Finding the right strain along [001] under uniaxial stress for a chosen minimum optical phonon frequency in YNbO4 (C2/c)

The goal is a minimum optical phonon frequency of 131.5 cm⁻¹ for YNbO4 (C2/c), give or take 0.5 cm⁻¹. The question is what strain along [001] under uniaxial stress gets there. We use PBEsol calculations in the unnamed code to find out. Runs were possible at a fixed set of settings only. These were 0, +0.75, +1.5 and +2.25 %.

The first run is at 0 %. It gives 134.1 cm⁻¹. A value that is too high at an end of the range leaves just one direction to go. So the search moves to +1.5 %. This run gives 128.9 cm⁻¹. A straight line through the last two runs hits the target at about +0.75 %. The nearest available setting is +0.75 %. It gives 131.8 cm⁻¹. The target is reached, and the search ends after three runs.